## Crystals that contain oxygen: finding a crystal by its maximum zone-centre phonon frequency without LO shift

The question: which of 14 crystals that contain oxygen has a maximum zone-centre phonon frequency without LO shift of 765.07 cm⁻¹, within 20.00 cm⁻¹? The maximum zone-centre phonon frequency without LO shift is calculated with r2SCAN+D4 in the unnamed code, for one candidate at a time. Below is the mean nearest-neighbour distance for each candidate. These values come from earlier calculations.

| candidate | mean nearest-neighbour distance (Å) |
|---|---|
| CsSe2O6 (Fd-3m) | 1.98 |
| BaSrO4 (Cmmm) | 1.87 |
| Bi2SCl2O (P-4m2) | 2.77 |
| Sb2O3 (P-3m1) | 2.23 |
| Au2SO4 (Fddd) | 1.65 |
| KBiO2 (P4mm) | 2.31 |
| MgSiO3 (Cmcm) | 1.84 |
| SrBiIO2 (Cmcm) | 2.53 |
| ZnO2 (Pa-3) | 1.68 |
| Li2O (antifluorite) | 1.97 |
| Bi2SI2O (P-4m2) | 2.87 |
| Ca2SiO4 (I4/mmm) | 1.94 |
| LuGaO3 (R-3) | 1.99 |
| SrMg2O3 (Immm) | 2.12 |

Earlier results for crystals that contain oxygen show a pattern. Those with a larger mean nearest-neighbour distance mostly have a lower maximum zone-centre phonon frequency without LO shift. This guides our choice. Au2SO4 comes first. Its maximum zone-centre phonon frequency without LO shift is 1065.08 cm⁻¹. A larger mean nearest-neighbour distance should bring the value down. So we try SrMg2O3, at 2.12 Å. The result is 569.90 cm⁻¹. A straight line through the last two results puts the target at a mean nearest-neighbour distance of about 1.93 Å. Of the candidates left, Ca2SiO4 comes nearest, at 1.94 Å, and it gave 752.45 cm⁻¹. This crystal meets the target of 765.07 cm⁻¹. The search is complete.